In this part we want to find the biaxial strain in the (001) plane at which the density of MgZnO2 (P4/mmm) reaches 5.233 g/cm³, within 0.009 g/cm³. To answer this we ran calculations with PET-OMAD-S in UPET. Our choice was restricted to the settings we could actually run, which were 0, +1, +2 and +3 %.

The run at 0 % comes out at 5.290 g/cm³. Since stretching a crystal usually lowers its density and our value was too high, it made sense to try +1 % next. That run gave 5.229 g/cm³. This is close enough to 5.233 g/cm³, and we are done after two runs.